The aim is to find the biaxial strain in the (0001) plane that brings the mean nearest-neighbour distance of MgZn3S4 (P3m1) to 2.345 Å, within 0.001 Å. We answer this with PBEsol in GPAW 26.7.0. The available settings are limited to 0, +1, +2 and +3 %.

At 0 %, the first calculation yields 2.334 Å. The current value is too low. Since stretching a crystal usually moves its atoms apart, the next run uses +1 % and gives 2.340 Å. A linear estimate from the last two runs places the target near +1.8 %. We run the closest available setting, +2 %, and obtain 2.345 Å. This value is within the tolerance, which ends the search.